Which of 8 crystals that contain tantalum has a degree of spin polarisation near the Fermi level of 9.84 %, to within 2.00 %? The degree of spin polarisation near the Fermi level is calculated with PBE in Quantum ESPRESSO, one candidate at a time. All geometries were taken from earlier relaxations with PBEsol. The table lists the candidates together with their mean atomic masses, which are already known.

| candidate | mean atomic mass (u) |
|---|---|
| TaVSe5 (I4mm) | 89.54 |
| Ba2TaFeO6 (P4/mmm) | 60.74 |
| Ta2CrN3 (P-62m) | 75.99 |
| TaVO4 (I-4m2) | 49.31 |
| Ta4CoRuMo2 (R-3m) | 134.46 |
| Ba2TaRuO6 (Fm-3m) | 65.27 |
| TaRuPb2O6 (Pmm2) | 79.24 |
| TaMnC (I-4m2) | 82.63 |

For crystals that contain tantalum, earlier results indicate that the degree of spin polarisation near the Fermi level is mostly lower where the mean atomic mass is higher. We let this steer the search.

The first candidate is Ba2TaFeO6, whose degree of spin polarisation near the Fermi level comes out at 51.78 %. The result is above the target. The next candidate should have a higher mean atomic mass, and TaVSe5, at 89.54 u, gives 10.78 %. So this is the crystal we were seeking, and no further candidates need be examined.